Which of these 13 crystals with the half-Heusler structure has an elastic constant C11 of 126.0 GPa, within 6.0 GPa? We find out by calculating elastic constant C11 for one candidate after another with r2SCAN in the unnamed plane-wave code.

From earlier calculations we already know the mean nearest-neighbour distance for every candidate. The table lists them.

```
candidate  mean nearest-neighbour distance (Å)
ZnGaAu                                  2.6166
ZrPtSi                                  2.6443
TiPtSi                                  2.5408
DyPtBi                                  2.9080
LuAuSn                                  2.8590
CuAgPt                                  2.5263
HfPtSi                                  2.6292
MnPdSb                                  2.6874
NbRuSi                                  2.5489
TiNiGe                                  2.4330
InCuAg                                  2.6488
LuPtBi                                  2.8671
YPdBi                                   2.8955
```

For crystals with the half-Heusler structure, a larger mean nearest-neighbour distance has mostly gone with a lower elastic constant C11 in earlier results, so that's a useful guide here.

1. Starting with TiPtSi, the result is 250.3 GPa.
2. Too high. Next is LuPtBi, whose mean nearest-neighbour distance is larger at 2.8671 Å, and it gives 160.9 GPa.
3. Since the result is above the target, we pick DyPtBi with its larger mean nearest-neighbour distance of 2.9080 Å. That gives 124.6 GPa.

That's within the tolerance of the target, so we have found our crystal.